The question is which of 10 crystals of two elements has a maximum instantaneous d-shell moment of 1.04 μB, within 0.05 μB. The maximum instantaneous d-shell moment is calculated with PBEsol+DMFT in w2dynamics, one candidate at a time. The geometries come from an earlier relaxation with r2SCAN. The DMFT results are for the paramagnetic state at 600 K. The table below lists the maximum lasting d-shell moment of every candidate, taken from earlier calculations.

| candidate | max. lasting moment of a d shell (μB) |
|---|---|
| Al5Ni (C2/m) | 0.041 |
| NiSi (rock salt) | 0.024 |
| Cu4O3 (I4_1/amd) | 0.840 |
| MnO (P4_2/mmc) | 4.736 |
| NiTe2 (CdI2 type) | 0.069 |
| Ir3Ru (Imm2) | 0.135 |
| NiSn (CsCl type) | 0.041 |
| Nb2S5 (C2/c) | 0.068 |
| Nb15In (Pm-3m) | 0.133 |
| FeSn2 (I4/mcm) | 1.465 |

The choice is guided by earlier results for crystals of two elements, in which the maximum instantaneous d-shell moment is mostly larger where the maximum lasting d-shell moment is larger.

Starting with MnO, the result is 4.76 μB.

Too high. Moving to a smaller maximum lasting d-shell moment, the next candidate is Al5Ni (0.041 μB), which gives 1.00 μB.

With this value inside the tolerance, the search is complete after two runs.